To find which of 13 films that contain indium comes within 0.07 eV of a band gap of 1.11 eV, I ran PBE in VASP for one candidate at a time.

For each candidate, the mean nearest-neighbour distance is known from previous calculations:

| candidate | crystal structure | film | mean nearest-neighbour distance (Å) |
|---|---|---|---|
| AlIn2As3(100) | I-4m2 | 4.3 Å | 2.534 |
| AgInTe2(110) | I-42d | 9.3 Å | 2.771 |
| AlInSbN(11-20) | R3m | 3.9 Å | 2.087 |
| Na3Y3InCd2Ag3(110) | – | 8 Å, Cd at the surface | 3.090 |
| GaInAsP(100) | Pmn2_1 | 4.1 Å | 2.411 |
| InCd3(10-10) | R-3m | 4.8 Å | 3.067 |
| Ga2In3As4P(11-20) | R3m | 4.2 Å | 2.486 |
| In2Au(100) | P4/nmm | 5.3 Å | 2.961 |
| AlGaInP3(010) | Imm2 | 4.0 Å | 2.345 |
| Ga2In3Sb4As(11-20) | R3m | 4.5 Å | 2.664 |
| SrIn2As2(11-20) | P6_3/mmc | 4.3 Å | 2.702 |
| In2Se3(0001) | R-3c | 9.4 Å | 2.753 |
| In2SbP(11-20) | R-3m | 6.0 Å | 2.754 |

Earlier results for films that contain indium show that those with a larger mean nearest-neighbour distance mostly have a smaller band gap. I used this to choose the candidates.

First candidate: AlGaInP3(010), giving 1.68 eV.

Too high. I moved to a larger mean nearest-neighbour distance with AlIn2As3(100) (2.534 Å), which gives 1.55 eV.

The value is too high, so a larger mean nearest-neighbour distance is needed. SrIn2As2(11-20), at 2.702 Å, gives 0.61 eV.

The linear estimate from the last two results is a mean nearest-neighbour distance of about 2.613 Å. The closest remaining candidate is Ga2In3Sb4As(11-20), at 2.664 Å, giving 1.08 eV.

This is the crystal I was looking for, so the search ends here.